Which of 11 crystals that contain phosphorus has a band gap of 2.259 eV, within 0.080 eV? I calculate the band gap with LAK in VASP 6.6.1, one candidate at a time.

Earlier calculations provide the formation energy for all candidates, as follows.

| candidate | structure | formation energy (eV/atom) |
|---|---|---|
| AlP | zinc blende | -0.76 |
| K5PS4Cl2 | Amm2 | -1.54 |
| GaP | zinc blende | -0.58 |
| InP | zinc blende | -0.47 |
| RbKSn8P6O24 | R3 | -2.19 |
| Al4AsP3 | P-43m | -0.71 |
| V2SiP2S2 | P-6m2 | -0.33 |
| Li5PS4Cl2 | Amm2 | -1.47 |
| Al4As3P | P-43m | -0.62 |
| Al6P5N | P31m | -0.80 |
| Al2InAsP2 | P3m1 | -0.57 |

In earlier results for crystals that contain phosphorus, the band gap mostly went down when the formation energy went up. This guides the search.

The search begins with Al4As3P. Its band gap is 2.098 eV. Since this falls short, the next candidate should have a lower formation energy. I choose Al4AsP3, at -0.71 eV/atom, and get 2.062 eV. With Al4AsP3 the result went the wrong way, which shows that the formation energy is not the only factor. I carry on. Since the value is below the target, Al6P5N is chosen for its lower formation energy (-0.80 eV/atom). Result: 2.280 eV. The result lies within the tolerance, so this crystal is the one sought.